Sought is the thickness of a film with (110) faces at which BN (zinc blende) has an ionisation energy of 6.366 eV (within 0.010 eV). Calculations with PBE in GPAW are used for this. The crystal structures had been relaxed with r2SCAN before these calculations. No settings other than 3.8, 5.1, 6.4 and 7.7 Å are accessible for the runs.

A first run at 3.8 Å gives 6.055 eV. Too low a value was returned by the first run, made at an extreme setting. This left settings on a single side, of which 5.1 Å was taken next. It gave 6.280 eV. The search is continued in the same direction, to 6.4 Å. This gives 6.363 eV. With this, the target of 6.366 eV is met within the tolerance, and the search is ended.